# Screening of crystals of space group C2 for a chosen minimum direct gap

I searched 11 crystals of space group C2 for a minimum direct gap of 4.494 eV within 0.100 eV. The minimum direct gap of each candidate was computed individually with HSE06@PBE in GPAW. All structures had first been relaxed using PBEsol. Below, each candidate is listed with its mean atomic mass, which is already known.

```json
[
  {"candidate": "SnO2", "mean atomic mass (u)": 50.24},
  {"candidate": "CsRbZrI3Br3", "mean atomic mass (u)": 103.33},
  {"candidate": "In2Au2S3O3", "mean atomic mass (u)": 76.78},
  {"candidate": "Si2SnO6", "mean atomic mass (u)": 30.10},
  {"candidate": "Sn3CO8", "mean atomic mass (u)": 41.34},
  {"candidate": "SiS2", "mean atomic mass (u)": 30.74},
  {"candidate": "ZnHgSnSe2S2", "mean atomic mass (u)": 86.68},
  {"candidate": "ZrHf2Si2GeN8", "mean atomic mass (u)": 49.22},
  {"candidate": "Hf2Se3S", "mean atomic mass (u)": 104.33},
  {"candidate": "SiGeSn2O8", "mean atomic mass (u)": 38.84},
  {"candidate": "Te8S", "mean atomic mass (u)": 116.98}
]
```

Among crystals of space group C2, a higher mean atomic mass has mostly gone with a smaller minimum direct gap in earlier results. This guided the choice of candidates.

A first calculation for ZnHgSnSe2S2 gave 1.753 eV. This is too low, so I turned to a crystal with a lower mean atomic mass: Si2SnO6, whose mean atomic mass is 30.10 u. It gave 5.444 eV. From the last two results, a linear estimate pointed to a mean atomic mass of about 44.66 u. Among the remaining candidates, Sn3CO8 was closest, with 41.34 u, and its result was 3.549 eV. A straight line through the last two results put the target at a mean atomic mass of about 35.73 u. Of the remaining candidates, SiGeSn2O8 came nearest (38.84 u) and gave 4.449 eV. Its value matches the target of 4.494 eV within the tolerance, so this is the crystal I was looking for.